Target: a uniaxial stress of 1.10 GPa for PbSO3 (P2_1/m), within 0.10 GPa. The strain along [001] under uniaxial stress is varied, and each run is calculated with PBEsol in Quantum ESPRESSO 7.5. Calculations are available only at -2, -1, +1 and +2 %.

A first run at +1 % gives 0.57 GPa. The result so far is too low. The search continues on the side indicated by the fact that more stretching needs more tensile stress, with +2 % giving 1.07 GPa. The result is within tolerance, which ends the search after two runs.